### Search among crystals that contain molybdenum for a wanted mean nearest-neighbour distance

Which of 15 crystals that contain molybdenum has a mean nearest-neighbour distance of 2.133 Å, within 0.030 Å? To answer this, the mean nearest-neighbour distance was calculated for one candidate at a time with MACE-MPA-0 in MACE. Each candidate's mean atomic mass, known before the search, is shown below.

```
candidate          mean atomic mass (u)
Co3Mo (P6_3/mmc)                   68.2
NbPt4MoSi6 (Pm)                    94.8
HfMoS5 (I4mm)                      62.1
AlRu2Mo (Heusler)                  81.3
CsScMo2O8 (P-3m1)                  41.5
Hf2WMoSi8 (C222)                   71.8
VMoAs2 (P-3m1)                     74.2
TiMo2Si2C5 (R3m)                   35.6
CoMoSi (P-62m)                     61.0
W2MoTeO12 (Pmmm)                   49.0
TaMo5 (P4/mmm)                    110.1
Sc2MoN2O2 (P-6m2)                  35.1
Zr4MoN5 (R-3m)                     53.1
Nb2Mo4N3 (C2/m)                    68.0
MoPb2 (P6_222)                    170.1
```

Since, for crystals that contain molybdenum, a higher mean atomic mass has mostly been found together with a larger mean nearest-neighbour distance, this trend served as a guide for the choice. For CoMoSi, the first candidate, the result is 2.376 Å. The value lies above the target. The search therefore moves to Sc2MoN2O2, whose mean atomic mass of 35.1 u is lower, and obtains 2.121 Å. This crystal is therefore the one sought, and the search ends here.